Which strain along [0001] under uniaxial stress gives Al3InN4 (P3m1) a band gap of 2.846 eV, within 0.020 eV? To find out, we ran HSE06@PBE calculations in GPAW 26.7.0 at several settings. Structural relaxation had been done separately, with PBEsol, prior to the calculations reported here. Only the settings -3.6, -2.4, -1.2 and 0 % were available for the runs.

At -1.2 %, the starting point, the result is 2.694 eV. The first value is too low. A run at -2.4 % is needed to establish the direction, and it gives 2.797 eV. Since the result is closer but still short of the target, we continue to -3.6 %, which yields 2.890 eV. Since the settings -3.6 % and -2.4 % are neighbours and their results bracket the target of 2.846 eV without either falling within the tolerance, no available setting satisfies the requirement. The closest is -3.6 %, which gives 2.890 eV. A straight-line estimate puts the target at about -3.0 %.